The goal is an in-plane stress of -0.69 GPa for CaTl2Si2 (P4mm), give or take 0.07 GPa. The question is what biaxial strain in the (110) plane gets there. We use PBEsol calculations in VASP to find out. Runs were possible at a fixed set of settings only. These were -1, -0.5, +0.5 and +1 %.

We start at -0.5 %. The result is -0.35 GPa. The current value is too high. Here the physics helps, since more stretching needs more tensile stress. The next setting is therefore -1 %. It gives -0.72 GPa. That meets the target of -0.69 GPa, so the search is over.